**Selecting from crystals of three elements by minimum direct gap**

The task: find one of 10 crystals of three elements whose minimum direct gap is 4.1 eV, within 0.2 eV. We calculate candidates one by one with r2SCAN in VASP.

Earlier work gives us the formation energy for all candidates. The table collects them.

```
candidate         structure  formation energy (eV/atom)
SrMoO4               I4_1/a                      -2.813
TiZnF6                  R-3                      -3.291
Mg2GeO4              spinel                      -2.622
Li2TlSb             Heusler                      -0.488
Sc2InN3                Immm                      -1.426
Zn4CdO5               I-4m2                      -1.544
HfSiO4                 Pmma                      -3.254
SrHfO3     cubic perovskite                      -3.719
B3PN2                 I-4m2                      -0.587
ZrTi3O8                C222                      -3.447
```

We draw on earlier results for crystals of three elements. In these, a higher formation energy mostly means a smaller minimum direct gap. That steers the choice.

HfSiO4 goes first. It gives 4.8 eV.

Too high. SrMoO4 has a higher formation energy, -2.813 eV/atom. Its result is 4.1 eV.

This is within the tolerance of the target, and the search stops after two runs.